## Identifying a crystal with a specified maximum zone-centre phonon frequency without LO shift among crystals of space group Pm

Among 10 crystals of space group Pm, we searched for one with a maximum zone-centre phonon frequency without LO shift of 415.27 cm⁻¹ to within 10.00 cm⁻¹. Each candidate was calculated in turn with MACE-MPA-0 as implemented in MACE. The table below gives the known mean atomic mass for each candidate.

| candidate | mean atomic mass (u) |
|---|---|
| Zn2CdCoO4 | 46 |
| MgSc2In2CdO8 | 42 |
| ZrHfSi2 | 81 |
| Fe2Ni5Pd4Pt | 85 |
| Ti7CoSi8 | 39 |
| V3CoNi3Si | 52 |
| Hf2TiTaO8 | 59 |
| YAl2GaN4 | 34 |
| Hf2NbNiSi4 | 78 |
| HfTi2NbO8 | 41 |

Earlier results for crystals of space group Pm show that those with a higher mean atomic mass mostly have a lower maximum zone-centre phonon frequency without LO shift. This trend guides the choice of candidates.

1. For the first candidate, ZrHfSi2, the maximum zone-centre phonon frequency without LO shift came out as 353.92 cm⁻¹.
2. With the result below the target, we turned to Hf2NbNiSi4, whose mean atomic mass of 78 u is lower. It yielded 416.12 cm⁻¹.

It is therefore the crystal that was looked for. The search required two runs.